The aim is to find the biaxial strain in the (001) plane at which Ba2Sb2O5 (P2_1/c) has a volume per atom of 19.0 Å³, to within 0.1 Å³. The runs use PBE in VASP. The settings available for the runs are -1, 0, +1 and +2 %, and no others.

At 0 %, the first result is 18.5 Å³.

Our value is too low, and stretching a crystal usually gives it more volume. The search therefore moves to +2 %, where we get 19.0 Å³.

This meets the target of 19.0 Å³ within the tolerance. The search is complete.